Of 11 crystals of space group R3m, we looked for one with a volume per atom of 28.869 Å³ to within 0.500 Å³, calculating the volume per atom with BEEF-vdW in VASP 6.6.1 for one candidate at a time. The known mean atomic mass of all candidates is given below.

```
candidate   mean atomic mass (u)
In5SbP2N2                   78.6
Ti2CoRuSb2                  83.2
AlIn4P5                     64.1
AlIn4N5                     55.6
AlIn4As5                    86.1
AlIn4Sb5                   109.5
Ti2MnCoSb2                  75.5
BaTiO3                      46.6
InBAsP                      57.9
Si7Sn                       39.4
Si7C                        26.1
```

We relied on a trend seen earlier for crystals of space group R3m, where those with a higher mean atomic mass mostly also had a larger volume per atom.

First, AlIn4Sb5 was calculated and gave 35.935 Å³. The value exceeded the target, so we moved to a lower mean atomic mass and took Ti2CoRuSb2 (83.2 u), which gave 18.385 Å³. The result was below the target, so AlIn4As5 came next, at a higher mean atomic mass of 86.1 u. It gave 28.836 Å³. This crystal was the one sought, which ended the search.